# SiO2 (I-42d): search over pressure for a target basal-plane lattice thermal conductivity at 300 K

The question was at which pressure the basal-plane lattice thermal conductivity at 300 K of SiO2 (I-42d) came to 28.3 W/(m K), within 1.0 W/(m K). This was answered by PET-OMat-S calculations in UPET. Runs were possible only at 0, 2, 4 and 8 GPa.

Run 1 was made at 0 GPa and gave 13.5 W/(m K). The first run had used a setting at one end of the range, and its result was too low. Only settings on one side were left, so 2 GPa came next. It gave 21.0 W/(m K).

The last two results, joined by a straight line, put the target near 3.9 GPa. The next run was at 4 GPa, the closest available, and gave 28.6 W/(m K). This result was close enough to the target of 28.3 W/(m K), within the tolerance, and the search was finished.

Each run described above is listed here in the order it was done.

```
pressure (GPa)	basal-plane lattice thermal conductivity at 300 K (W/(m K))
0	13.5
2	21.0
4	28.6
```